Search for a target mean nearest-neighbour distance among crystals that contain germanium

The aim was to find which of 9 crystals that contain germanium has a mean nearest-neighbour distance of 2.4540 Å, within 0.0300 Å. Candidates were calculated one after another using SevenNet-l3i5 in SevenNet.

The table below gives the known mean atomic mass for each candidate.

| candidate | mean atomic mass (u) |
|---|---|
| Ge2SnN4 (P2_1/m) | 45.71 |
| Pd4Si3Ge (Pm) | 72.82 |
| CeLuMgGe2 (Cmmm) | 96.93 |
| Zr3Co3Si2Ge (P-6) | 64.36 |
| SiGe2SnO8 (P3) | 35.00 |
| SiGe9 (Imm2) | 68.18 |
| MgGeO3 (C2/m) | 28.99 |
| Zr2HfGeO8 (P2/m) | 46.80 |
| V6SiGe (Pm-3) | 50.80 |

Among crystals that contain germanium, a higher mean atomic mass mostly goes with a larger mean nearest-neighbour distance, according to earlier results. We use this to guide the search.

For the first candidate, CeLuMgGe2, the mean nearest-neighbour distance came out as 2.7868 Å.

The last result exceeded the target. We therefore moved to a lower mean atomic mass and calculated Pd4Si3Ge (72.82 u), obtaining 2.4804 Å.

It is therefore the crystal that was looked for. The search required two runs.